The task is to determine at which biaxial strain in the (11-20) plane the volume per atom of Co3Cu (P-3m1) comes to 11.155 Å³ within 0.020 Å³. Each run is a PET-OMat-S calculation in UPET. In this exercise the calculations can be carried out only at the settings -1.5, -0.75, 0, +0.75 and +1.5 %, so the answer must be chosen from among these values.

Our first run is made at 0 %, and it gives 11.055 Å³. At this stage the value is too low. It is known that stretching a crystal usually gives it more volume, and so the setting +0.75 % should bring the value closer to the target. The run gives 11.159 Å³. That is close enough to 11.155 Å³ to meet the tolerance, and the search is therefore finished. To hit 11.155 Å³ exactly, interpolation between the runs suggests a setting of about +0.721 %.